At which biaxial strain in the (0001) plane does the volume per atom of S (P3_121) hit 24.10 Å³, within 0.05 Å³? We find out by running PBE+D3(BJ) calculations in Quantum ESPRESSO 7.5. The settings available for runs are 0, +0.75, +1.5 and +2.25 %, and only those.

We start at 0 % and get 23.79 Å³. So far the result is too low. We know that stretching a crystal usually gives it more volume, so that points to +1.5 % as the next setting. It gives 24.41 Å³. From the last two runs, a linear estimate lands at about +0.75 %. The closest setting we can use is +0.75 %. Result: 24.08 Å³. The search ends here, since this is within the tolerance. Total: three runs.